Tuning the minimum direct gap of HfTiO4 (I-4m2) by varying the biaxial strain in the (001) plane

For HfTiO4 (I-4m2), which biaxial strain in the (001) plane gives a minimum direct gap of 4.39 eV, to within 0.01 eV? Calculations with G0W0@PBE, run in VASP 6.6.1, will tell us. Before these calculations, all structures were relaxed using PBEsol. Calculations can only be run at the following settings: -1, 0, +1 and +2 %.

We start at 0 %, which gives 4.30 eV.

Since the value is too low and one run cannot indicate the direction, we try +2 % next. This gives 4.15 eV.

A straight line through the last two runs reaches the target at about −1.2 %. The nearest available setting is −1 %, which gives 4.38 eV.

This result is close enough to the target, so no further runs are needed.

The table below lists every run described above, in the order in which they were carried out.

| strain (%) | minimum direct gap (eV) |
|---|---|
| 0 | 4.30 |
| 2 | 4.15 |
| −1 | 4.38 |